## NiAuSn8 (C222): finding the biaxial strain in the (001) plane that gives the wanted volume per atom

At which biaxial strain in the (001) plane does the volume per atom of NiAuSn8 (C222) reach 22.55 Å³, within 0.05 Å³? I answered this with PBEsol calculations in VASP. I have -3, -2, -1 and 0 % to choose from when setting up runs, and nothing in between.

First run: 0 %, result 23.51 Å³.

The result so far is too high. Since stretching a crystal usually gives it more volume, I moved to -1 %, which gives 23.17 Å³.

By a straight line through the two latest results the target lies at about -2.8 %. At -3 %, the closest available, I get 22.53 Å³.

That is close enough to 22.55 Å³, so I ended the search here.